Which of these 9 crystals that contain aluminium has a shear modulus of 25.43 GPa, within 3.00 GPa? I answered this with MACE-MPA-0 calculations in MACE, one candidate after another.

Below is the mean nearest-neighbour distance of each candidate, taken from earlier calculations.

| candidate | structure | mean nearest-neighbour distance (Å) |
|---|---|---|
| LaYAl2O6 | Imm2 | 2.0009 |
| Al5SbAs2P2 | I-4m2 | 2.4436 |
| AlCu2W | Heusler | 2.5927 |
| Al4CoNi3Si4 | P2_1/m | 2.3355 |
| LiAl3 | I4/mmm | 2.8382 |
| AlNi | P4/mmm | 2.4982 |
| LaAl3Pd2 | P6/mmm | 2.7524 |
| Hf4Al3C6 | P6_3/mmc | 2.1584 |
| CaAl8InCo2 | Cmmm | 2.5346 |

The choice is guided by earlier results for crystals that contain aluminium, where a larger mean nearest-neighbour distance has mostly come with a lower shear modulus.

1. For AlNi, the first candidate, I get 70.02 GPa.
2. The result is too high. Next is LaAl3Pd2, whose mean nearest-neighbour distance is larger at 2.7524 Å, and it gives 46.92 GPa.
3. To bring the value down I go to a larger mean nearest-neighbour distance: LiAl3 at 2.8382 Å gives 26.42 GPa.

The result is close enough to 25.43 GPa, which makes this the crystal I was after.